Search among 12 crystals that contain tellurium for a density of 5.412 g/cm³ within 0.100 g/cm³, calculating one candidate at a time with PBE in VASP. The candidates, with mean atomic mass as already known:

```
candidate	structure	mean atomic mass (u)
AgSbTeSe	P3m1	109
MgZn2TeS2	Imm2	58
K2TeBr6	Fm-3m	76
MgZn5Pb2Te8	P3m1	112
NaLi2TlTe3	P4/mmm	89
Zn2BeCdTe2Se2	Cmm2	83
AlIn3Te4	Cmcm	110
ZnHg2Te2Se	I-4m2	133
Mg4Te2SeS	I4/mmm	58
MgCdTe2	Cm	98
Cu2Te	I4_1/amd	85
ZnCu2GeTe4	I-42m	97
```

For crystals that contain tellurium, earlier results link a higher mean atomic mass mostly to a higher density, which guides the next choice.

Beginning with MgCdTe2, the result is 4.601 g/cm³. The value lies below the target, and a candidate with a higher mean atomic mass is taken: MgZn5Pb2Te8 (112 u), which gives 5.452 g/cm³. This crystal lies within tolerance of the target, and the search is complete.